Finding the pressure that gives Ga2TeSe (P-6m2) a wanted minimum direct gap

The question here concerns Ga2TeSe (P-6m2): what pressure brings its minimum direct gap to 0.674 eV, give or take 0.006 eV? Calculations with HSE06@PBE, carried out in GPAW, provide the answer. It should be kept in mind that the geometries come from a prior relaxation with PBE+D3(BJ). A run is possible at each of 0, 1, 2 and 3 GPa, and these are the only settings we can use.

We begin at 2 GPa, where the calculation yields 0.741 eV.

The result is too high, but a single run leaves the direction open. A second calculation at 3 GPa gives 0.801 eV.

A straight line through the last two runs reaches the target at about 0.9 GPa. The nearest available setting is 1 GPa, and there the result is 0.696 eV.

Since the value moved toward the target but fell short, we go on to 0 GPa and obtain 0.675 eV.

This lies within the tolerance of the target, so the search ends here.